### Selecting crystals with the cubic Laves structure by their density

We looked for a density of 10.400 g/cm³, within 0.400 g/cm³, among 13 crystals with the cubic Laves structure. One candidate at a time was calculated with SevenNet-0 in SevenNet. For all candidates, the mean atomic mass is known in advance, as listed below.

| candidate | mean atomic mass (u) |
|---|---|
| ZrV2 | 64.37 |
| TaRu2 | 127.70 |
| HfCo2 | 98.79 |
| NaAs2 | 57.61 |
| YNi2 | 68.76 |
| Au2Bi | 200.97 |
| EuAl2 | 68.64 |
| KP2 | 33.68 |
| ZrCo2 | 69.70 |
| NaBi2 | 146.98 |
| HfZn2 | 103.08 |
| NaSb2 | 88.84 |
| TaV2 | 94.28 |

For crystals with the cubic Laves structure, earlier results indicate that the density is mostly higher where the mean atomic mass is higher. The choice of candidates follows this trend.

We started with HfCo2, which gave 12.073 g/cm³. With the result above the target, we turned to ZrCo2, whose mean atomic mass of 69.70 u is lower. It yielded 8.359 g/cm³. A linear estimate from the last two results places the target near a mean atomic mass of 85.69 u. The closest remaining candidate is NaSb2 (88.84 u), which gave 4.852 g/cm³. NaSb2 did not follow the rule of thumb, since its result lay further from the target. The mean atomic mass is thus only a partial guide. To raise the result, the next candidate needed a higher mean atomic mass. TaV2, with 94.28 u, gave 10.338 g/cm³. It is therefore the crystal that was looked for. The search required four runs.